Using r2SCAN in VASP, we look for the pressure that brings the mean nearest-neighbour distance of Te (P3_121) to 2.853 Å, with a tolerance of 0.001 Å. The available settings are limited to 0, 0.5, 1, 1.5 and 2 GPa.

Our first try is at 0 GPa, which gives 2.834 Å. The value from the first run, made at one end of the range of settings, is too low. The remaining candidates all lie on one side of it. Taking 1 GPa next, we get 2.853 Å. The result falls within the tolerance, so the search is finished after two runs.